To find the biaxial strain in the (0001) plane that brings the mean nearest-neighbour distance of ZrHf2TiSe8 (P-3m1) to 2.6314 Å within 0.0020 Å, a series of r2SCAN+D3(BJ) calculations was run in GPAW. Calculations are, however, available only at -2.4, -1.2, 0, +1.2 and +2.4 %, so the answer must be drawn from these settings alone.

A first calculation at 0 % produces 2.6446 Å. -1.2 % is the setting taken next. The reasoning is straightforward: the value is at present too high, and stretching a crystal usually moves its atoms apart. At -1.2 % the calculation gives 2.6350 Å.

Since the previous step fell short, the setting is advanced to -2.4 %, where the result is 2.6258 Å. Although the target of 2.6314 Å is bracketed by the results for -2.4 % and -1.2 %, two neighbouring settings, it is not matched within the tolerance by either. The best available is -1.2 %, at 2.6350 Å. A linear estimate places the target at about -1.7 %.